Crystals that contain germanium: selection by minimum direct gap

For 12 crystals that contain germanium, the question is which one reaches a minimum direct gap of 2.110 eV within 0.090 eV. One candidate after another is calculated with WC, using FLEUR MaX-R8.1. For the relaxation of the structures, which was done first, PBEsol was used.

The mean atomic mass is already known for every candidate and is listed below.

| candidate | mean atomic mass (u) |
|---|---|
| ZrHfGeSnO8 (Pm) | 49.09 |
| Ge3SnO8 (Immm) | 38.72 |
| ZrTiGe2O6 (R3m) | 38.03 |
| ZnCdGeO4 (Imma) | 44.92 |
| Si5Ge3 (P3m1) | 44.79 |
| Si3GeC4 (P3m1) | 25.62 |
| CaMgGe (half-Heusler) | 45.67 |
| TiGeO3 (cubic perovskite) | 33.70 |
| Si3Ge5 (P3m1) | 55.93 |
| Si2GeSnO8 (Cmm2) | 31.29 |
| ZnGeO3 (R3c) | 37.20 |
| SiGe5 (I-4m2) | 65.21 |

Guided by earlier results for crystals that contain germanium, in which a higher mean atomic mass mostly came with a smaller minimum direct gap, the search picks its candidates accordingly.

Calculation begins with SiGe5, which gives 0.342 eV.

A lower mean atomic mass is needed after this low result, and CaMgGe, at 45.67 u, is calculated next, giving 1.137 eV.

Too low a result leads to TiGeO3, a candidate with a lower mean atomic mass (33.70 u). The calculation gives 2.087 eV.

In total three runs were needed to find the crystal that was looked for.